## Search over biaxial strain in the (001) plane for the volume per atom of CoAgTe4 (P2/m)

Target: volume per atom of 25.093 Å³ for CoAgTe4 (P2/m), within 0.040 Å³. Setting to vary: biaxial strain in the (001) plane. Calculations with rev-vdW-DF2 in VASP 6.6.1. The available settings are -0.75, 0, +0.75 and +1.5 %. Nothing in between can be run.

First calculation at 0 % gives 24.836 Å³. The result is too low. From physics, stretching a crystal usually gives it more volume. So the search goes to +1.5 %. It gives 25.329 Å³. By a straight line through the last two points, the target lies at about +0.78 %. The run at +0.75 %, the closest setting available, gives 25.078 Å³. The result is within the tolerance. The search is finished after three runs.